The task is to pick from 12 crystals of space group P-4m2 that contain selenium one whose maximum zone-centre phonon frequency without LO shift is 148 cm⁻¹, to within 9 cm⁻¹. I run MACE-MPA-0 calculations in MACE 0.3.16 for one candidate after another.

From earlier calculations, the candidates have the following bulk moduli.

| candidate | bulk modulus (GPa) |
|---|---|
| In3AgSe2N2 | 72 |
| LiGa3As2Se2 | 44 |
| Ga3CuP2Se2 | 68 |
| Zn3CdTe2Se2 | 46 |
| Cd2TeSe | 36 |
| TlCuSe2 | 42 |
| Zn2SeO | 80 |
| Ga3CuAs2Se2 | 60 |
| Zn2SeS | 63 |
| Mg4Te3Se | 39 |
| Mn2TeSe | 42 |
| In3AgP2Se2 | 51 |

Earlier results for crystals of space group P-4m2 that contain selenium show that those with a higher bulk modulus mostly have a higher maximum zone-centre phonon frequency without LO shift. I use this to choose the next candidate. I start with LiGa3As2Se2, whose maximum zone-centre phonon frequency without LO shift comes out as 350 cm⁻¹. The result is above the target. Next I try Cd2TeSe, whose bulk modulus is lower (36 GPa), and obtain 148 cm⁻¹. That matches the target of 148 cm⁻¹ within the tolerance, so I stop here.